### Finding the strain along [11-20] under uniaxial stress at which HfSnSe2S2 (P3m1) reaches a target minimum direct gap

Using FLEUR MaX-R8.1 with LDA, we search for the strain along [11-20] under uniaxial stress that gives HfSnSe2S2 (P3m1) a minimum direct gap of 1.245 eV, accepting any result within 0.005 eV of this value. The structures used here were not relaxed in the present calculations but had previously been relaxed with r2SCAN+D3(BJ). Only the settings -2.25, -1.5, -0.75 and 0 % are admissible in the runs, which means that the search proceeds over these values alone.

The first run, at -1.5 %, gives 1.199 eV.

The result lies below the target. One run alone does not reveal the direction in which to move, so we try -0.75 % next and obtain 1.228 eV.

From a straight line through the last two points, the target should lie at about -0.31 %. The closest setting that can be used is 0 %, which yields 1.248 eV.

That is close enough to the target, so the search stops at this point, having taken three runs.